We want the pressure at which the volume per atom of W2MoO9 (P4/mmm) reaches 13.70 Å³, within 0.02 Å³. PBE calculations in VASP answer this. We restrict the search to the settings we can compute, which are 0, 1.5, 3 and 6 GPa.

At 0 GPa the calculation gives 14.04 Å³.

Our current result is too high. Because pressure lowers the volume per atom, we choose 3 GPa next. That run gives 13.86 Å³.

The last two runs give a linear estimate of about 5.7 GPa. We choose 6 GPa, the closest setting, and find 13.69 Å³.

This meets the target of 13.70 Å³. The search ends.